## The pressure at which Nb3RuCN2 (I4mm) has the wanted lattice parameter c

Goal: find the pressure at which Nb3RuCN2 (I4mm) has a lattice parameter c of 8.557 Å (±0.003 Å). All runs used PBE in VASP 6.6.1. Runs are only available at 0, 2, 4 and 6 GPa.

The first run, at 0 GPa, gives 8.576 Å. Pressure usually shortens the lattice parameters. With the current value too high, that points to 4 GPa, and the run there gives 8.542 Å. Drawing a straight line through the last two results gives about 2.2 GPa. At 2 GPa, the closest setting, the result is 8.559 Å. This is within the tolerance, and the search is done.